**Finding the pressure that gives TaP (NiAs type) a chosen Fermi velocity**

At which pressure does the Fermi velocity of TaP (NiAs type) reach 3.892 ×10⁵ m/s, within 0.008 ×10⁵ m/s? We answer this with PBEsol calculations in FLEUR. The crystal structures used here come from an earlier relaxation with PBE. The setting must come from the list 0, 2.5, 5 and 7.5 GPa, as these are the only values at which a run is possible.

We start the search at 0 GPa, which gives 3.735 ×10⁵ m/s. An extreme setting starts the search, and its result falls short of the target. This leaves candidates on one side only. Among them, 2.5 GPa comes next and gives 3.798 ×10⁵ m/s.

Still short of the target after a step in the right direction, we go on to 5 GPa and obtain 3.858 ×10⁵ m/s. The last two runs, joined by a straight line, point to roughly 6.4 GPa. We choose 7.5 GPa, the nearest available setting, and find 3.890 ×10⁵ m/s. This meets the target 3.892 ×10⁵ m/s within the tolerance and ends the search after four runs.

The table that follows records each of these runs, arranged in the order in which they took place.

| pressure (GPa) | mean Fermi velocity (×10⁵ m/s) |
|---|---|
| 0 | 3.735 |
| 2.5 | 3.798 |
| 5 | 3.858 |
| 7.5 | 3.890 |